# The lattice parameter b of Na2LiSc3S6 (P2/m) as a function of pressure

We searched for the pressure that brings the lattice parameter b of Na2LiSc3S6 (P2/m) to 3.531 Å within 0.010 Å, calculating each setting with PET-MAD-S 1.6 in UPET 0.3.1. The available runs are restricted to 0, 5, 10 and 20 GPa, and intermediate settings were not computed.

We started at 0 GPa, which gives 3.786 Å.

The value so far is too high, and since pressure usually shortens the lattice parameters, the next run moved to 5 GPa, which gave 3.702 Å.

A linear estimate from the last two runs points to about 15.2 GPa. We used 20 GPa, as near to this as possible, and found 3.531 Å.

With this the target of 3.531 Å is met within the tolerance, and the search is complete.